The task here is to find the biaxial strain in the (0001) plane that brings the volume per atom of WMo3Te5Se3 (P3m1) to 22.480 Å³, with a tolerance of 0.100 Å³. The answer comes from calculations with rev-vdW-DF2 using VASP. Calculations are available only at the following settings: -3, -1.5, 0, +1.5 and +3 %.

At 0 %, the first calculation gives 23.485 Å³.

The value so far is too high. Since stretching a crystal usually gives it more volume, the next setting should lie on the side this indicates, so we try −1.5 %. It gives 22.950 Å³.

From a straight line through the two most recent results, the target lies at about −2.8 %. So the next run is at −3 %, the nearest available setting. It gives 22.430 Å³.

This is within the tolerance of the target, so the search ends here.